Which of these 13 crystals of four elements has a formation energy of -1.629 eV/atom? We accept anything within 0.100 eV/atom and check candidates one by one with SevenNet-0 calculations in SevenNet 0.13.0. We start from what earlier calculations tell us about the mean nearest-neighbour distance of each candidate:

```
candidate,mean nearest-neighbour distance (Å)
Cd5HgSe2S4 (P3m1),2.5949
ZrHfPt6B (P4mm),2.4775
Y2Si3As4O3 (P-42_1m),2.0697
YSc2AlO6 (P-6m2),2.0330
Mn3Cu3Sb2As (P3m1),2.5435
GaInCdO4 (Imma),2.0880
BaGeCO (P3m1),2.0778
Na2CuC2O6 (P2_1/c),1.5515
Na2TaNbO6 (R-3),2.0864
Cd2SiGeP4 (I-4),2.3604
ZrHfSi2O8 (P2),1.8131
YSc3AlN5 (Cm),2.1517
YVCoCu (Amm2),2.4410
```

To choose the next candidate, we lean on earlier results for crystals of four elements, which show that those with a larger mean nearest-neighbour distance mostly have a higher formation energy.

First up is ZrHfPt6B, with a formation energy of -0.914 eV/atom.

The result exceeds the target. The next choice, Cd2SiGeP4, has a smaller mean nearest-neighbour distance of 2.3604 Å and gives -0.169 eV/atom.

Cd2SiGeP4 doesn't follow the rule of thumb, since its result lies further from the target. So there is more to it than the mean nearest-neighbour distance. We are above the target. The next crystal, YSc2AlO6, has a smaller mean nearest-neighbour distance (2.0330 Å) and gives -3.247 eV/atom.

The linear estimate from the last two results is a mean nearest-neighbour distance of about 2.2051 Å. We take YSc3AlN5 (2.1517 Å), the closest one left, and get -1.676 eV/atom.

This one works: YSc3AlN5 gives -1.676 eV/atom. That makes four runs altogether.